**Finding a crystal with a target minimum direct gap among crystals of four elements**

Among 13 crystals of four elements, I looked for one with a minimum direct gap of 1.72 eV (within 0.06 eV), calculating candidates one by one with LDA in GPAW 26.7.0. The crystal structures had been relaxed with rev-vdW-DF2 before these calculations.

The mean atomic mass is already known for all candidates:

| candidate | structure | mean atomic mass (u) |
|---|---|---|
| GeBiSbTe4 | P2_1/m | 130.54 |
| AlGaB2N4 | P-6m2 | 21.79 |
| HgSbI2N | Amm2 | 118.03 |
| Sn8Te2Se3S3 | Pm | 96.12 |
| GeBi2Sb2Te7 | P3m1 | 135.61 |
| WMo3Te2Se6 | P3m1 | 100.06 |
| GeSnPCl | Pmn2_1 | 64.44 |
| W3MoSe6S2 | P3m1 | 98.78 |
| WSiP2O8 | Pm | 33.49 |
| YGe2SbSe5 | P3m1 | 83.42 |
| MoSiBr4N2 | Amm2 | 58.96 |
| CaInH2N | P-6m2 | 34.18 |
| Sn4TeSeS2 | Pm | 93.19 |

Earlier results for crystals of four elements show that those with a higher mean atomic mass mostly have a smaller minimum direct gap, and this is used to guide the choice of candidates. For the first candidate, YGe2SbSe5, the minimum direct gap comes out as 0.68 eV. The value is too low. Moving to a lower mean atomic mass, the next candidate was AlGaB2N4, with 21.79 u, and it gave 1.97 eV. A linear estimate from the last two results points to a mean atomic mass near 33.73 u. The closest remaining candidate is WSiP2O8, at 33.49 u, which gives 1.14 eV. I have to report that the search did not turn up the crystal. From the data collected so far, and following the selection rule, its mean atomic mass ought to lie between 21.79 u and 33.49 u. No candidate that has not yet been tried sits in that window. For reference, the closest result was 1.97 eV for AlGaB2N4.